Which of the crystals of space group F-43m has the wanted density?

PET-OMAD-S calculations in UPET 0.3.1, done one candidate at a time, are used to find which of 12 crystals of space group F-43m has a density within 0.30 g/cm³ of 10.55 g/cm³. For all candidates, the mean atomic mass is known in advance:

\begin{tabular}{lr}
\hline
candidate & mean atomic mass (u) \\
\hline
CaZrIr4 & 150 \\
In5CuSe8 & 91 \\
Li2AlPt & 59 \\
NaLiAg6I8 & 106 \\
Cd2AuSn & 135 \\
LiPtRhBi & 128 \\
TiAlAgRu & 71 \\
HfAl2Ru & 83 \\
BaLaCd4 & 121 \\
TiAlRuW & 90 \\
GaAgPtRu & 118 \\
KLaTiNbO6 & 41 \\
\hline
\end{tabular}

Earlier results for crystals of space group F-43m show that those with a higher mean atomic mass mostly have a higher density, and we use this to guide the choice.

We start with NaLiAg6I8, which gives 5.07 g/cm³. Since the result is below the target, the next candidate should have a higher mean atomic mass. We choose Cd2AuSn (135 u), which gives 10.63 g/cm³. This crystal therefore meets the target of 10.55 g/cm³, and the search is complete.